# Matching a target band gap among crystals of space group Cm

Which of 8 crystals of space group Cm has a band gap of 1.043 eV, within 0.050 eV? The band gap is calculated with LDA in VASP, one candidate at a time. The crystal structures were relaxed beforehand with PBEsol, a different method from the one used for these values.

The mean atomic mass of each candidate is already known and is listed below.

| candidate | mean atomic mass (u) |
|---|---|
| Mg2ZnCdTe4 | 92.1 |
| CdAu2PbTeS3 | 117.2 |
| Ga5BP6 | 45.4 |
| CdCu2PbTeS3 | 83.8 |
| CdAg2PbTeS3 | 94.9 |
| MgZn3O4 | 35.6 |
| Co3Ni3Sn4Te2S2 | 81.9 |
| AlIn4As2P3 | 72.9 |

The choice is guided by a trend seen earlier for crystals of space group Cm. Those with a higher mean atomic mass mostly show a smaller band gap. The search begins with AlIn4As2P3, whose band gap is 0.468 eV. The result is too low. We move to a crystal with a lower mean atomic mass, Ga5BP6 (45.4 u), which gives 1.049 eV. So this crystal meets the target 1.043 eV, and no further candidates need to be checked.